BaO2 (I4/mmm): the strain along [001] under uniaxial stress required for a prescribed band gap

We sought the strain along [001] under uniaxial stress at which the band gap of BaO2 (I4/mmm) reaches 2.744 eV, within 0.006 eV, using r2SCAN+D3(BJ)-ATM calculations in the unnamed plane-wave code. Runs can be carried out only at -0.75, 0, +0.75 and +1.5 %, with no intermediate settings.

Starting at −0.75 %, we obtain 2.675 eV. With the first run placed at one end of the range of settings and its result too low, all remaining candidates lie on a single side. Among them, +0.75 % comes next, and it gives 2.734 eV. This moves toward the target without reaching it, and the next run, further on at +1.5 %, yields 2.763 eV. Neither +0.75 % nor +1.5 %, which are adjacent among the available settings, brings the result within the tolerance, even though the target of 2.744 eV lies between their results. The closest is +0.75 %, with 2.734 eV. On a straight line between the two results, the target would be reached at about +1.01 %.